My aim was to find the strain along [0001] under uniaxial stress for which the transverse strain of HfV4C3 (P6_3/mmc) comes to 0.352 % with an accuracy of 0.050 %. I did this with PBEsol in VASP 6.6.1. Only -2, -1, +1 and +2 % could be used as settings in my runs.

For a starting point I chose −2 %. This gave 0.483 %. The value so far was too high. Since a crystal that is stretched in one direction usually shrinks across it, I moved to −1 %, which gave 0.231 %. My search ended without a suitable setting. The target of 0.352 % falls between the results of −2 % and −1 %, and since these are neighbours, there is nothing in between to try. The closest result is 0.231 %, for −1 %. Interpolating linearly, I would expect the target at about −1.5 %.